We have 12 crystals of space group P4/mmm and want one with a density of states near the Fermi level of 1.0 states/eV per atom, give or take 0.1 states/eV per atom. Each candidate gets its own PBE+rVV10L calculation in VASP. We take the structures as relaxed with PBEsol and do not relax them again. For each candidate, the table lists the mean atomic mass, which is known beforehand.

| candidate | mean atomic mass (u) |
|---|---|
| ZrTi2PbO6 | 49.02 |
| InCdTeSe | 108.45 |
| HfTi2PbO6 | 57.74 |
| CoNiSi4 | 38.33 |
| La2ScRuO6 | 51.98 |
| TiIn | 81.34 |
| Ti2NbPbO6 | 49.18 |
| Mn3Zn4Fe | 60.27 |
| NbRu | 96.99 |
| La2ScTiO6 | 46.66 |
| Ta2CoRu | 130.48 |
| Sr2TiRuO6 | 42.02 |

For crystals of space group P4/mmm, earlier results link the two properties: where the mean atomic mass is higher, the density of states near the Fermi level is mostly higher too. That pattern steers the search.

The first candidate is La2ScRuO6, and its density of states near the Fermi level comes out at 0.3 states/eV per atom. Since the value lies below the target, we choose InCdTeSe for its higher mean atomic mass, 108.45 u. Its result is 0.2 states/eV per atom. Against expectation, InCdTeSe takes the result further from the target. The mean atomic mass clearly does not settle everything, and the search goes on. To raise the value, we try Ta2CoRu, with a mean atomic mass of 130.48 u, which is higher. It returns 1.0 states/eV per atom. The result meets the target of 1.0 states/eV per atom, so this crystal is the answer.